Search among films with (11-20) faces that contain arsenic for a specified ionisation energy

We sought, among 8 films with (11-20) faces that contain arsenic, a crystal with an ionisation energy of 5.36 eV, within 0.04 eV. The ionisation energy was calculated for one candidate at a time with r2SCAN+D3(BJ) in GPAW 26.7.0. The crystal structures had previously been relaxed with PBEsol.

Earlier calculations provide the band gap for every candidate. These values are collected in the following table.

```
candidate          crystal structure   film  band gap (eV)
Cd2AsCl(11-20)                  P3m1  4.4 Å            2.1
In2AsP(11-20)                   P3m1  8.4 Å            1.7
GaInAsN(11-20)                  P3m1  5.4 Å            0.4
AlGa2As3(11-20)                 P3m1  6.0 Å            0.5
Al3AsP2(11-20)                  P3m1  9.8 Å            1.2
Al2GaAs2P(11-20)                P3m1  4.0 Å            2.2
Ga3As2P(11-20)                  P3m1  9.9 Å            1.1
Li2AlAuAs2(11-20)                R3m  8.5 Å            0.8
```

The choice of the next candidate draws on earlier results for films with (11-20) faces that contain arsenic, in which a larger band gap was mostly accompanied by a higher ionisation energy.

The calculation for Al3AsP2(11-20), the first candidate, gives 5.83 eV. Since the result is too high, a candidate with a smaller band gap was selected, namely AlGa2As3(11-20) (0.5 eV), which gives 5.38 eV. This crystal meets the requirement, and no further candidates were examined.